Which of 10 crystals of two elements has a shear modulus of 35.22 GPa, within 5.00 GPa? To find out, I calculated the shear modulus with PET-OMAD-S in UPET 0.3.1 for one candidate after another.

Earlier calculations give the volume per atom for all candidates. I list them below.

\begin{tabular}{lr}
\hline
candidate & volume per atom (Å³) \\
\hline
In2Pd (antifluorite) & 21.4 \\
LuPd (CsCl type) & 19.6 \\
Bi4Te3 (R-3m) & 33.6 \\
CdO (wurtzite) & 16.2 \\
LuN (rock salt) & 12.7 \\
NbRh (P4/mmm) & 15.3 \\
CaBr2 (Pnnm) & 31.9 \\
MgS (zinc blende) & 22.5 \\
TaSi (Cmmm) & 15.4 \\
IrW (Pmma) & 14.7 \\
\hline
\end{tabular}

Among crystals of two elements, the earlier calculations mostly pair a larger volume per atom with a lower shear modulus. I applied this rule only to crystals of two elements when choosing the next candidate. The first candidate was Bi4Te3. Its shear modulus came out as 15.60 GPa. To bring the value up, I turned to a crystal with a smaller volume per atom. That was CaBr2, at 31.9 Å³, which gave 10.04 GPa. With CaBr2 the value moved away from the target, which the rule of thumb did not predict. The volume per atom is not the whole story, and I continued. Since the result was too low, the next candidate needed a smaller volume per atom. I chose MgS, with 22.5 Å³, and got 17.68 GPa. The result was below the target, so the next run was LuPd, with its smaller volume per atom of 19.6 Å³. It gave 34.57 GPa. Since this result is within the tolerance, I stopped here. This is the crystal the search was for.